Target band gap within a set of crystals of space group Amm2

Among 15 crystals of space group Amm2, one is sought whose band gap equals 0.6 eV to within 0.1 eV. Calculations with AM05 in SIESTA are made for a single candidate at a time.

Earlier calculations give the following values of mean nearest-neighbour distance for the candidates.

| candidate | mean nearest-neighbour distance (Å) |
|---|---|
| ZrHf3N2 | 2.22 |
| ZrHf3O8 | 2.06 |
| ZrHf2TiO8 | 2.00 |
| SnPbSbCl | 3.02 |
| ZrTiVSi3 | 2.61 |
| Sn2Pb6Te5Se3 | 3.11 |
| Cd3PbSe4 | 2.69 |
| Li2NbBiO6 | 1.94 |
| Cd3PbS4 | 2.58 |
| BaHf2SnO6 | 2.14 |
| La2AuPt | 3.05 |
| Sr2ZrHfO6 | 2.16 |
| Li2TaNbO6 | 1.90 |
| ZnCd3Te4 | 2.73 |
| BaCaTi2O6 | 2.03 |

Previous results show a tendency, within crystals of space group Amm2, for a larger mean nearest-neighbour distance to go with a smaller band gap. This informs the order in which candidates are examined.

The search starts with ZrTiVSi3, which gives 0.0 eV.

This is too low, so a crystal with a smaller mean nearest-neighbour distance comes next: Cd3PbS4, whose mean nearest-neighbour distance is 2.58 Å. It gives 0.6 eV.

With this the search is complete after two runs: this is the crystal required.